Calculations with PBE, performed in VASP, are used to locate the pressure at which GeSb2S4 (I-4m2) has a change in volume per atom of -3.2 %, within 0.1 %. Calculations are available only at the following settings: 0.5, 1, 1.5 and 2 GPa.

A first calculation at 0.5 GPa yields -0.8 %. Since the first run already used an extreme setting and its result came out too high, there was no choice about the direction of the next step. That step was 1.5 GPa, with a result of -2.4 %.

A straight line through the previous two results meets the target at approximately 2.00 GPa. Running at the nearest available setting, 2 GPa, gives -3.2 %. The value is acceptably close to -3.2 %, and no further runs are required.

The runs described above are gathered here in a single table, arranged in the order of their execution.

| pressure (GPa) | change in volume (%) |
|---|---|
| 0.5 | -0.8 |
| 1.5 | -2.4 |
| 2 | -3.2 |